The question addressed is which biaxial strain in the (0001) plane brings the band gap of Zn2SiSnO6 (R3) to 2.430 eV, within 0.040 eV. Answers are obtained from PBE calculations carried out in CP2K. Prior to these calculations, all structures were relaxed with r2SCAN. Within this study, a crystal can be evaluated at -2.4, -1.2, 0, +1.2 and +2.4 % only.

The initial setting is −2.4 %. This gives 2.733 eV. The initial calculation was made at an extreme setting and produced a value above the target. This leaves only settings on one side, and the search proceeds to 0 %, for which the result is 2.415 eV. This is within the tolerance around the target, and no further runs are needed. The search required two runs in total.